# Hf3NbC4 (Pm-3m): pressure required for a specified density

The task is to find the pressure at which the density of Hf3NbC4 (Pm-3m) reaches 12.30 g/cm³, within 0.04 g/cm³. Each run is a PET-MAD-S 1.6 calculation in UPET 0.3.1. The set of permitted settings is limited to 0, 4, 8 and 16 GPa.

The search starts at 0 GPa, where the result is 11.60 g/cm³. The result is too low, and because pressure raises the density, the search moves to 4 GPa. This run gives 11.78 g/cm³. The last two runs define a straight line that meets the target at about 15.6 GPa. The nearest possible setting, 16 GPa, yields 12.30 g/cm³. The target of 12.30 g/cm³ is met within the tolerance after three runs.